Search among 10 crystals of space group R3 for a degree of spin polarisation near the Fermi level of 70.45 %, tolerance 3.00 %. Each candidate run separately with PBEsol in VASP 6.6.1.

Mean nearest-neighbour distance of the candidates, from earlier calculations:

```
candidate	mean nearest-neighbour distance (Å)
LaInNi2O6	1.99
Cu2SiPbO6	1.89
ScTiAl2O6	1.91
Cr2AlCuTe6	2.67
LaFeRu2O6	2.03
ScFe2RuO6	1.95
Cu2SiSnO6	1.88
Cu2SiGeO6	1.85
Al2RuBiO6	1.94
Hf2ZnCuO6	2.03
```

Earlier results on crystals of space group R3: as the mean nearest-neighbour distance rises, the degree of spin polarisation near the Fermi level mostly falls. A larger mean nearest-neighbour distance usually means a lower degree of spin polarisation near the Fermi level. This guides which candidate to try.

Run 1 is Cu2SiGeO6. Its degree of spin polarisation near the Fermi level comes out at 99.75 %. The value is too high. With a larger mean nearest-neighbour distance of 2.03 Å, LaFeRu2O6 is next and gives 68.64 %. This is the one. We stop here.